For Ga4Sb3P (P-43m), which biaxial strain in the (001) plane gives a volume per atom of 26.24 Å³, within 0.02 Å³? I find out by running PBEsol calculations in Quantum ESPRESSO. Runs are available at -0.5, 0, +0.5 and +1 % and at no other setting.

At 0 %, the first result is 26.13 Å³.

With the value too low, I look at what we know: stretching a crystal usually gives it more volume. This points me to +0.5 %, and that run gives 26.25 Å³.

That is within the tolerance, which ends the search.